## Picking a crystal by its elastic constant C44 from crystals that contain germanium

Here we have 12 crystals that contain germanium, and we look for one with an elastic constant C44 of 54.7 GPa, within 5.0 GPa. The elastic constant C44 is calculated for one candidate at a time with PET-OMat-S+D3(BJ) in UPET. Each candidate's mean nearest-neighbour distance is known from earlier calculations, as shown in this table:

| candidate | mean nearest-neighbour distance (Å) |
|---|---|
| LiGeBSe4 (I-4) | 2.1776 |
| MgGeN2 (R-3m) | 2.0777 |
| HfGeSn3Se5S5 (P3m1) | 2.6075 |
| In2GeTe (I-42d) | 2.7058 |
| Cu2HgGeTe4 (I-42m) | 2.5966 |
| ZnGeN2 (R3m) | 1.8800 |
| Sr6GeO8 (Fm-3m) | 2.2836 |
| HfGe5N8 (R-3m) | 1.9464 |
| Si3Ge3N8 (R-3m) | 1.8857 |
| TiPtGe (half-Heusler) | 2.5665 |
| Ge2Sn2SeS7 (P3m1) | 2.5179 |
| SiGeSn4C4 (I-4) | 2.0973 |

To choose well, we use what earlier results show for crystals that contain germanium, namely that a larger mean nearest-neighbour distance mostly comes with a lower elastic constant C44.

First we calculate MgGeN2 and get an elastic constant C44 of 128.3 GPa.

We are above the target, which points to a larger mean nearest-neighbour distance. The next candidate is Ge2Sn2SeS7, with a mean nearest-neighbour distance of 2.5179 Å, and it gives 8.3 GPa.

If we draw a straight line through the last two results, the target falls at a mean nearest-neighbour distance of about 2.3477 Å. The closest remaining candidate is Sr6GeO8 (2.2836 Å), which gives 51.7 GPa.

We have found our crystal, so the search is finished.